Searching crystals of space group Pm-3m that contain sulfur for a target longitudinal speed of sound

This search covers 14 crystals of space group Pm-3m that contain sulfur. The goal is a longitudinal speed of sound of 6.27 km/s, within 0.10 km/s. Each candidate is calculated in turn with r2SCAN in VASP. The mean atomic masses of all candidates are known in advance. They are shown below.

\begin{tabular}{lr}
\hline
candidate & mean atomic mass (u) \\
\hline
Pb4TeS3 & 131.57 \\
CdSn3S4 & 74.60 \\
Sc3MnS4 & 39.76 \\
ScMn3S4 & 42.25 \\
Pt4Se3S & 131.16 \\
Sn3PbS4 & 86.45 \\
Ca4Se3S & 53.66 \\
MgSn3S4 & 63.58 \\
SrPb3S4 & 104.68 \\
K8Se3S & 48.48 \\
Pb4Te3S & 155.46 \\
Pt4SeS3 & 119.43 \\
K3SF & 33.67 \\
Ca4SeS3 & 41.93 \\
\hline
\end{tabular}

Among crystals of space group Pm-3m that contain sulfur, a higher mean atomic mass usually goes with a lower longitudinal speed of sound. The search uses this to pick the next candidate. The search starts with Pt4SeS3. The result is 4.21 km/s. The value is too low. The next crystal, ScMn3S4, has a lower mean atomic mass of 42.25 u. The result is 6.29 km/s. This crystal meets the target. No further candidates were checked.